**Tuning the mean nearest-neighbour distance of MnPd (P4/mmm) through the shear strain between [100] and [001]**

To find the shear strain between [100] and [001] that brings the mean nearest-neighbour distance of MnPd (P4/mmm) to 2.703 Å within 0.002 Å, a series of PBE calculations was run in VASP. Calculations are, however, available only at 0, +1.5, +3 and +4.5 %, so the answer must be drawn from these settings alone.

The calculation at 0 % returns 2.717 Å.

At the extreme setting tried first, the value came out too high. This leaves only the settings on one side of it, and of these +3 % is the next to be tried, yielding 2.688 Å.

Drawing a straight line through the two most recent results, one expects the target at roughly +1.4 %. At +1.5 %, the nearest available setting, the value is 2.702 Å.

The target of 2.703 Å is thereby met to within the tolerance, and the search stops here.